The aim was to find the pressure at which the density of BaZrAl2O6 (R32) reached 5.73 g/cm³, within 0.02 g/cm³. This was determined by calculations with PBE in GPAW. Only the settings 0, 4, 8 and 12 GPa were accessible to the calculations.

The initial setting was 0 GPa, for which 5.60 g/cm³ was obtained.

The current value was too low, and because pressure raises the density, the search turned to the side this implied. At 4 GPa the result was 5.74 g/cm³.

This met the target of 5.73 g/cm³ within the tolerance, and no further runs were made.